Screening of crystals of space group Immm for a set formation energy

Here, 10 crystals of space group Immm are candidates, and the task is to find one whose formation energy is -3.37 eV/atom, within 0.10 eV/atom. Formation energy is calculated for each in turn with MACE-MPA-0 in MACE. Each candidate's mean nearest-neighbour distance, known from earlier calculations, is given in the following table.

| candidate | mean nearest-neighbour distance (Å) |
|---|---|
| TaNb2C3 | 2.2367 |
| Zr2HfTiO8 | 2.0352 |
| ZrVB4 | 1.9863 |
| HfTi3O8 | 1.9747 |
| CuAgBi2 | 2.7777 |
| HfNb3O8 | 2.0540 |
| K2MgO2 | 2.2908 |
| Ta2VC3 | 2.1637 |
| PdRh2 | 2.7171 |
| Ta2CrC3 | 2.1534 |

In earlier results for crystals of space group Immm, crystals with a larger mean nearest-neighbour distance mostly show a higher formation energy, and the candidates are chosen accordingly.

Ta2CrC3 is the first candidate. Its formation energy is -0.38 eV/atom. Too high. Next comes HfTi3O8, whose mean nearest-neighbour distance is smaller at 1.9747 Å, and it gives -3.30 eV/atom. This matches the target of -3.37 eV/atom within the tolerance, and after two runs the crystal sought has been found.